This study searches for the pressure that brings the maximum zone-centre phonon frequency without LO shift of Si3Ge (C2/m) to 537 cm⁻¹, to within 2 cm⁻¹, using Tersoff calculations in LAMMPS. Only the settings 0, 1, 2, 3 and 4 GPa were available for the runs.

The first run, at 0 GPa, gives 529 cm⁻¹. The opening run sat at one end of the available settings, and the value it produced was too low. The remaining candidates all lie on one side, so 2 GPa comes next. Its result is 545 cm⁻¹.

According to a straight line through the previous two runs, the target lies at about 1.0 GPa. At 1 GPa, the setting closest to this, the calculation gives 537 cm⁻¹. This is within the tolerance of the target, so the search ends here.